We look for the strain along [110] under uniaxial stress that brings the volume per atom of Nb3Pt (Pm-3n) to 16.86 Å³, with a tolerance of 0.01 Å³. The calculations use PBEsol as implemented in VASP 6.6.1. We can run calculations at -2, -1, 0, +1 and +2 %, and at no other settings.

Our first run is at -2 % and gives 16.74 Å³. It is well established that stretching a crystal usually gives it more volume. With the current value too low, the sensible next choice is -1 %, and it yields 16.79 Å³. From a linear estimate based on the last two runs, the target lies at about +0.4 %. Running at 0 %, the nearest available setting, yields 16.84 Å³. We are heading in the right direction but are not there yet. A run at +1 %, further along, gives 16.90 Å³. This search finds no suitable setting. The closest result is 16.84 Å³, from 0 %, and it belongs to the neighbouring pair 0 % and +1 %, whose results lie on either side of the target of 16.86 Å³ without either being within the tolerance. A straight line between them reaches the target at roughly +0.3 %.